We look for the biaxial strain in the (001) plane that brings the minimum direct gap of AlGaO3 (Cm) to 3.070 eV (tolerance 0.020 eV), using PBEsol in VASP 6.6.1. Runs are possible only at 0, +0.75, +1.5 and +2.25 %.

At 0 %, the first result is 3.299 eV. The opening run takes an extreme setting. Its value comes out too high, so only the settings on one side stay in play. Next is +1.5 %, which gives 3.072 eV. This lies within the tolerance, so the search ends after two runs.